It is to be determined which of 12 sheets that contain sulfur reaches a density of states near the Fermi level of 0.64 states/eV per atom, with a tolerance of 0.02 states/eV per atom. The calculations are run one candidate at a time in CP2K, with LDA.

The mean nearest-neighbour distance of each candidate, known from earlier calculations, is listed in the table below.

```
candidate                 form  mean nearest-neighbour distance (Å)
V3Se4S2           single layer                                2.356
VMoS4             single layer                                2.333
GeSb2S4    parallel, S over Sb                                2.626
VS2                   2 layers                                2.309
TiS2                  4 layers                                2.382
NiSBr             single layer                                2.265
VSbS4             single layer                                2.374
CdSiS3            single layer                                2.397
MoS2              single layer                                2.386
VSnS4             single layer                                2.378
ZrSnS4                3 layers                                2.530
Ge2Se3S           single layer                                2.476
```

Earlier results for sheets that contain sulfur show that those with a larger mean nearest-neighbour distance mostly have a lower density of states near the Fermi level. This was used to guide the choice of candidates.

The first candidate is VSnS4, for which 0.44 states/eV per atom is obtained.

With the result below the target, NiSBr is calculated next, as its mean nearest-neighbour distance of 2.265 Å is smaller. This yields 0.63 states/eV per atom.

With this, the sought crystal is found, and no further candidates were calculated.